# Looking among barium-doped crystals for one with a given maximum gap near the Fermi level

The search covers 14 barium-doped crystals, looking for a maximum gap near the Fermi level of 1.275 eV within 0.200 eV, and each candidate is calculated individually with r2SCAN in VASP 6.6.1.

Earlier calculations already give the distance to the site's neighbours for every candidate, as listed here:

\begin{tabular}{lrrr}
\hline
candidate & crystal structure & defect & mean distance to neighbours (Å) \\
\hline
YNbNi2Sn2 & R3m & Ba-doped, cell of 24 atoms & 3.141 \\
SrTiO3 & cubic perovskite & Ba-doped, cell of 40 atoms & 2.808 \\
CsRbH2 & P4/mmm & Ba-doped, cell of 32 atoms & 2.913 \\
LiTaO3 & R3c & Ba-doped, cell of 40 atoms & 2.463 \\
CsF & rock salt & Ba-doped, cell of 32 atoms & 2.625 \\
K4ZnAsP & R3m & Ba-doped, cell of 28 atoms & 3.729 \\
Rb2NaFeF6 & Fm-3m & Ba-doped, cell of 40 atoms & 2.860 \\
LaNbO4 & C2/c & Ba-doped, cell of 24 atoms & 2.676 \\
KCl & rock salt & Ba-doped, cell of 32 atoms & 3.095 \\
Sr4Te3S & Pm-3m & Ba-doped, cell of 32 atoms & 3.364 \\
KLaSiS4 & P2\_1/m & Ba-doped, cell of 28 atoms & 3.156 \\
SrCd2As2 & P-3m1 & Ba-doped, cell of 30 atoms & 3.263 \\
SrS & rock salt & Ba-doped, cell of 32 atoms & 3.106 \\
CsCd4As3 & P4/mmm & Ba-doped, cell of 32 atoms & 4.125 \\
\hline
\end{tabular}

The choice of candidates is guided by earlier results for barium-doped crystals, in which a larger distance to the site's neighbours has mostly gone together with a smaller maximum gap near the Fermi level.

1. First up is Ba-doped Rb2NaFeF6, with a result of 2.752 eV.
2. As the result lies above the target, the search continues with Ba-doped KLaSiS4, where the distance to the site's neighbours is larger at 3.156 Å, and obtains 2.874 eV.
3. This is a step away from the target for Ba-doped KLaSiS4, which the rule of thumb did not predict, so the distance to the site's neighbours is not the whole story. The search continues with the remaining candidates. Being too high, this calls for a candidate with a distance to the site's neighbours that is larger. Ba-doped K4ZnAsP, at 3.729 Å, gives 1.200 eV.

That matches the target of 1.275 eV, and the search ends after three runs.